Out of 10 crystals of space group Pm that contain arsenic, which one has a density of 4.956 g/cm³, to within 0.060 g/cm³? I calculated the candidates one by one with PET-OMat-S in UPET 0.3.1. For each candidate, the known mean atomic mass is given in the following table.

```
candidate      mean atomic mass (u)
Al2Ga2BiAs3                   78.39
AlIn7Sb2As6                   95.24
GaIn2SbAsP                    87.84
In4SbAs2N                     93.11
GaInAsP                       72.61
Cu3AgAs4S4                    60.54
Al4Ga2Sb3As3                  69.79
Ga2In2BiSbAs2                106.21
Al5Ga2InAs6P2                 56.29
Ga3SbAsP                      72.80
```

For crystals of space group Pm that contain arsenic, earlier results show that those with a higher mean atomic mass mostly have a higher density. That helps decide which candidate to try next.

1. For the first calculation I took AlIn7Sb2As6. The result is 5.189 g/cm³.
2. The value is above the target. A crystal with a lower mean atomic mass is needed, so I took GaIn2SbAsP (mean atomic mass of 87.84 u), and it gives 5.072 g/cm³.
3. Fitting a straight line to the last two results suggests a mean atomic mass of about 80.50 u. Among the remaining candidates, Al2Ga2BiAs3 (78.39 u) is nearest, and it gives 4.997 g/cm³.

With this result the crystal counts as a match for 4.956 g/cm³, and no further candidates need to be checked.